We ask at which strain along [0001] under uniaxial stress the minimum direct gap of MgBe2N2 (P-3m1) reaches 4.875 eV, within 0.020 eV, and answer this with LDA calculations in GPAW. The geometries were taken from an earlier relaxation with PBEsol. Calculations are available only at the following settings: -1, -0.5, 0, +0.5 and +1 %.

Starting at +0.5 %, the result is 4.962 eV.
This is too high, and a single run does not show which way to go, so a second run is made at +1 %. It gives 4.870 eV.
That result is close enough to the target, so no further runs are needed. In total the search took two runs.